**Searching crystals of two elements for a wanted maximum zone-centre phonon frequency without LO shift**

Question: which of 10 crystals of two elements reaches a maximum zone-centre phonon frequency without LO shift of 179 cm⁻¹, to within 4 cm⁻¹? Candidates are run one after another with HSE12 in the unnamed code. Earlier calculations give the mean nearest-neighbour distance of each candidate, listed below.

```
candidate   structure  mean nearest-neighbour distance (Å)
AuSn        NiAs type                                2.837
Y2Se3           P-3m1                                2.831
TiPd             Pmma                                2.714
Ag5Sn             R32                                2.950
Pt4Mo            I4/m                                2.726
NbRh3      Cu3Au type                                2.714
PtRh           P4/nmm                                2.660
Ga2Te5           I4/m                                2.694
Y2S3            P-3m1                                2.719
AgPt           P4/nmm                                2.788
```

Earlier results for crystals of two elements show that those with a larger mean nearest-neighbour distance mostly have a lower maximum zone-centre phonon frequency without LO shift. This helps decide which candidate to try next.

1. A first calculation for Y2S3 gives a maximum zone-centre phonon frequency without LO shift of 312 cm⁻¹.
2. Since that is too high, we pick Ag5Sn, whose mean nearest-neighbour distance is larger at 2.950 Å. Its result is 154 cm⁻¹.
3. Since that is too low, we pick AuSn, whose mean nearest-neighbour distance is smaller at 2.837 Å. Its result is 156 cm⁻¹.
4. That is too low, so next comes a crystal with a smaller mean nearest-neighbour distance: AgPt, at 2.788 Å. It gives 180 cm⁻¹.

That matches the target of 179 cm⁻¹, so the search ends here.